The question addressed here is which of 12 crystals of three elements reaches an electronic permittivity of 3.2, allowing a deviation of 0.1. Candidates were calculated singly with PBE in VASP.

The following table lists the band gap of each candidate, taken from earlier calculations.

```
candidate         structure  band gap (eV)
ZnCd2S3              Cmc2_1           1.34
YAlO3                  R-3c           5.04
BiSeCl                 Pnma           1.57
Si2N2O               Cmc2_1           4.92
CaZrO3                 P4mm           3.51
RbMgF3     cubic perovskite           6.94
MgTlH3     cubic perovskite           0.93
Ba2TiO4              I4/mmm           1.79
SnSiO4               C222_1           2.94
Na3BrCl2               Immm           4.43
AlHO2                Pmn2_1           5.69
MgZrO3                  R3c           4.73
```

Earlier results for crystals of three elements show that those with a larger band gap mostly have a lower electronic permittivity. This tendency guides the choice of the next candidate.

For MgTlH3, the first candidate, the calculated electronic permittivity is 7.0. The next candidate is AlHO2, selected for its larger band gap of 5.69 eV, since the previous value was too high. Its result is 3.2. This crystal meets the target within the tolerance and is the one sought.